# Finding the biaxial strain in the (0001) plane that gives KSrCO3F (P-6m2) a chosen density

For KSrCO3F (P-6m2), a density of 2.93 g/cm³ is targeted, with a tolerance of 0.01 g/cm³. The biaxial strain in the (0001) plane is varied, and each setting is calculated with PET-OMat-S+D3(BJ) in UPET 0.3.1. The search is restricted to -2, -1, 0, +1 and +2 %, since runs are possible at these settings alone.

Starting at -1 %, the calculation returns 3.05 g/cm³. The value obtained so far was too high. It is known that stretching a crystal usually lowers its density. The next run therefore used 0 %, on the side this points to. It gave 3.00 g/cm³. A straight line through the last two runs reaches the target at about +1.4 %. The nearest available setting is +1 %, which gives 2.95 g/cm³. The change was in the right direction but insufficient. The search continues at +2 %, which yields 2.90 g/cm³. The settings +1 % and +2 % are adjacent in the available range. The target, 2.93 g/cm³, falls between their results. Neither result is within the tolerance, so no setting meets the target. The nearest result comes from +1 % and is 2.95 g/cm³. Linear interpolation between the two places the target at about +1.4 %.